**Locating the biaxial strain in the (001) plane at which NbCu3Se4 (P-43m) attains a given volume per atom**

The aim of this series is to determine at which biaxial strain in the (001) plane the volume per atom of NbCu3Se4 (P-43m) reaches 22.096 Å³, within 0.080 Å³. Calculations with MS2 in GPAW are used to answer this. Runs are possible at -4.5, -3, -1.5 and 0 % and at no other settings.

The initial run was made at -4.5 % and produced 20.606 Å³. The value obtained so far is too low. Since stretching a crystal usually gives it more volume, the next run was made at -1.5 %, which gives 21.611 Å³. On a straight-line estimate through the last two results, the target lies at about -0.1 %. The next run was therefore made at 0 %, the nearest possible setting, and gave 22.136 Å³. This lies within the tolerance of the target, and the search is concluded after three runs.

The following table records each of these runs in the sequence in which it was performed.

```
strain (%),volume per atom (Å³)
-4.5,20.606
-1.5,21.611
0,22.136
```